**Identifying a crystal with a given volume per atom among crystals of three elements**

Which of 15 crystals of three elements has a volume per atom of 42.811 Å³, within 0.800 Å³? The volume per atom is calculated for one candidate at a time with r2SCAN in VASP. The table below lists the known mean atomic mass of every candidate.

\begin{tabular}{lrr}
\hline
candidate & structure & mean atomic mass (u) \\
\hline
La2Se2S & P-3m1 & 93.56 \\
YInO3 & Pm & 50.34 \\
SnSO & P2\_13 & 55.59 \\
NbV3Rh12 & Im-3m & 92.54 \\
ZrNbSi2 & Pmmm & 60.08 \\
Sr2OF2 & Cmmm & 45.85 \\
CsIO3 & R3m & 61.56 \\
InPbS2 & P4/mmm & 96.53 \\
LiBO2 & P2\_1/c & 12.44 \\
Li3SbS3 & R-3 & 34.11 \\
Cs2PbSe3 & C2/m & 118.32 \\
CoNiSi2 & P2\_1 & 43.45 \\
Ge2SnTe3 & P4/mmm & 107.80 \\
TiGeO4 & P-42\_1m & 30.75 \\
RbFeCl3 & P6\_3/mmc & 49.53 \\
\hline
\end{tabular}

Earlier results for crystals of three elements show a tendency for the volume per atom to be larger when the mean atomic mass is higher. This is used to guide the selection. The search begins with InPbS2. Its volume per atom is 24.727 Å³. This is too low, so a crystal with a higher mean atomic mass comes next: Cs2PbSe3, whose mean atomic mass is 118.32 u. It gives 42.251 Å³. For Cs2PbSe3 we obtain 42.251 Å³, which meets the target after two runs.